At which pressure does the Grüneisen parameter of ZrCo2Si2 (I4/mmm) reach 1.46, within 0.01? Calculations with PBEsol in VASP answer this. We can run at 0, 5, 10, 15 and 20 GPa and at no other setting.

First result: 1.63, at 0 GPa. With the first run at an extreme setting and its value too high, the search can only continue to one side. 5 GPa gives 1.58. From a straight line through the last two runs, the estimate is 17.0 GPa. The run at 15 GPa, nearest to it, gives 1.50. A straight line through the last two runs reaches the target near 20.0 GPa. The nearest available setting, 20 GPa, gives 1.46. The result is within tolerance, which ends the search after four runs.

The runs described above, in sequence:

```
pressure (GPa)  Grüneisen parameter at 300 K
0                                       1.63
5                                       1.58
15                                      1.50
20                                      1.46
```